Search over strain along [010] under uniaxial stress for GaTlSe2 (I222): the volume per atom should come to 27.733 Å³ within 0.020 Å³. Calculations: PET-OMat-S, UPET 0.3.1. Runs are limited to 0, +1, +2 and +3 %.

Starting at 0 %, the result is 27.607 Å³.

The last result is too low, and stretching a crystal usually gives it more volume. The next run therefore uses +2 % and gives 27.853 Å³.

On a straight line through the last two runs, the target falls at about +1.0 %. The run at +1 %, closest to that, gives 27.728 Å³.

That lies close enough to the target of 27.733 Å³, and the search stops here after three runs.